My question here is simple: what share of Ba replaced by Sr brings the volume per atom of Ba2ZrSnO6 (P4/mmm) to 14.42 Å³, give or take 0.02 Å³? To find out, I ran rigid-ion Morse calculations in LAMMPS. Only the following settings could be computed: 0, 25, 50, 75 and 100 %.

I started at 75 % and got 14.07 Å³. The result is too low, and I do not yet know which way to turn. At 25 %, I get 14.31 Å³.

Fitting a straight line to the last two runs points to about 2 %. The nearest setting, 0 %, gives 14.43 Å³. That is close enough to the target of 14.42 Å³, so the search ends after three runs.